**Minimum direct gap among crystals that contain nitrogen**

The search looked for a minimum direct gap of 0.503 eV, within 0.090 eV, among 10 crystals that contain nitrogen. Each candidate was calculated in turn in VASP 6.6.1 at the PBEsol level. Earlier calculations had given the mean nearest-neighbour distance for each candidate, listed in the table below.

```
candidate    structure  mean nearest-neighbour distance (Å)
Al5InN6         P4/mmm                               1.9955
YGa2N3            P3m1                               1.9905
Ca2MgZnI2N2       Cmm2                               2.2721
YAl2CNO           R-3m                               1.9938
CaAlTlN2            Cm                               2.1778
ScAl7N8           P3m1                               1.9090
Y6ScGaN8          R-3m                               2.3542
BiSbN2O             Cc                               2.1114
YScInN3           Cmmm                               2.2895
B3P2N             Imm2                               1.7146
```

In earlier results for crystals that contain nitrogen, those with a larger mean nearest-neighbour distance tended to have a smaller minimum direct gap. Candidates were chosen with this in mind.

The search began with Ca2MgZnI2N2, which gave 0.633 eV.

The value lay above the target, so YScInN3, with a larger mean nearest-neighbour distance (2.2895 Å), followed. It gave 0.506 eV.

With this result the crystal sought was found, and no further candidates were calculated.